The aim is to find, among 13 crystals of three elements, a crystal whose effective electron mass is 0.46 mₑ within 0.02 mₑ. We use optB88-vdW in VASP and calculate one candidate at a time. Before these calculations, all structures had been relaxed with r2SCAN. The table below lists the minimum direct gap of each candidate, taken from earlier calculations.

```
candidate         minimum direct gap (eV)
ScInO3 (Cm)                         2.577
Ga2InP3 (P3m1)                      0.843
K4CdAs2 (R-3m)                      0.673
Al2PN (Cm)                          0.800
CuRhO2 (R-3m)                       1.093
AlIn2N3 (Immm)                      1.109
Al3Sb2As (I-4m2)                    0.957
K2SnCl6 (Fm-3m)                     2.387
Al7GaP8 (Pm)                        1.911
Sc2AlN3 (Immm)                      1.641
LiH2N (I-4)                         3.611
TiSiO4 (C2)                         3.654
ZrHfSe4 (P2_1/m)                    0.753
```

Earlier work on crystals of three elements shows that their effective electron masses mostly grow with their minimum direct gaps, so the minimum direct gap of a candidate is a fair guide to its effective electron mass. The first candidate is AlIn2N3, and its effective electron mass comes out as 0.14 mₑ. The result is below the target. Next is Sc2AlN3, with a larger minimum direct gap of 1.641 eV, which gives 0.33 mₑ. A straight line through the last two results puts the target at a minimum direct gap of about 2.005 eV. Of the crystals left, Al7GaP8 comes nearest, at 1.911 eV, and gives 0.34 mₑ. Too low, so we pick a larger minimum direct gap. For K2SnCl6, with 2.387 eV, we get 0.46 mₑ. This is the crystal we were after, which ends the search after four runs.